**Surface energy across films with (100) faces that contain phosphorus: looking for a match**

I want to find which of 10 films with (100) faces that contain phosphorus has a surface energy of 0.19 J/m², within 0.04 J/m². I calculate the surface energy for one candidate at a time with CHGNet 0.3.0 in the chgnet package. I collected the mean nearest-neighbour distance of the candidates from earlier calculations:

```
candidate       crystal structure   film  mean nearest-neighbour distance (Å)
CeRuPO(100)                P4/nmm  7.9 Å                               2.2913
In3AsP2(100)                 Imm2  8.4 Å                               2.5340
Li3PS4(100)                 I-42m  8.3 Å                               2.1616
GaInP2(100)                Pmn2_1  4.0 Å                               2.3540
AlGa2AsP2(100)              I-4m2  7.8 Å                               2.3590
CaCo2P2(100)               I4/mmm  7.6 Å                               2.3003
In3SbP2(100)                 Imm2  8.6 Å                               2.5769
Al2BAsP2(100)                Imm2  5.5 Å                               2.0958
RuP2(100)                    Pnnm  5.1 Å                               2.2110
MnP(100)                     Pnma  7.7 Å                               2.2720
```

Earlier results for films with (100) faces that contain phosphorus show that those with a larger mean nearest-neighbour distance mostly have a lower surface energy. I use this to choose the next candidate.

I started with Li3PS4(100) and got 0.24 J/m².

The result is above the target, so I picked RuP2(100), with a larger mean nearest-neighbour distance of 2.2110 Å. Result: 1.20 J/m².

Against the rule of thumb, RuP2(100) took the result further from the target, which shows the mean nearest-neighbour distance is not all that matters. To bring the value down I chose In3SbP2(100), whose mean nearest-neighbour distance of 2.5769 Å is larger. Its result is 0.16 J/m².

Good enough: this crystal meets the target, and it took three runs.